Which of these 10 crystals of four elements comes to a formation energy of −2.4289 eV/atom, within 0.0900 eV/atom? Each is calculated in turn with PBEsol using SIESTA 5.4.2.

Earlier calculations give the volume per atom of each candidate:

```json
[
  {"candidate": "Ba2InSbO6", "structure": "P4/mmm", "volume per atom (Å³)": 14.7},
  {"candidate": "Rb2IBrO6", "structure": "Cm", "volume per atom (Å³)": 17.1},
  {"candidate": "MgZn6CdO8", "structure": "Imm2", "volume per atom (Å³)": 12.9},
  {"candidate": "Hf2CoRu2Si4", "structure": "Imm2", "volume per atom (Å³)": 15.4},
  {"candidate": "AlGa3Sb2P2", "structure": "Amm2", "volume per atom (Å³)": 24.6},
  {"candidate": "Al3Ga2Sb4As", "structure": "Imm2", "volume per atom (Å³)": 28.0},
  {"candidate": "Ca2VInO6", "structure": "P4/mmm", "volume per atom (Å³)": 12.4},
  {"candidate": "Ga2SbAs2P", "structure": "Cm", "volume per atom (Å³)": 24.6},
  {"candidate": "Tl4NiPtH4", "structure": "P4/mmm", "volume per atom (Å³)": 15.9},
  {"candidate": "LiNb4O5F", "structure": "P4/mmm", "volume per atom (Å³)": 12.7}
]
```

Previous work on crystals of four elements shows that their volumes per atom and formation energies mostly increase together, which guides the selection.

The calculation for Tl4NiPtH4, the first candidate, gives 0.1712 eV/atom. Too high. The next candidate should have a smaller volume per atom, so we take Ca2VInO6 (12.4 Å³). Its result is −2.4057 eV/atom. With a value this close to the target of −2.4289 eV/atom, this crystal is the answer, found after two runs.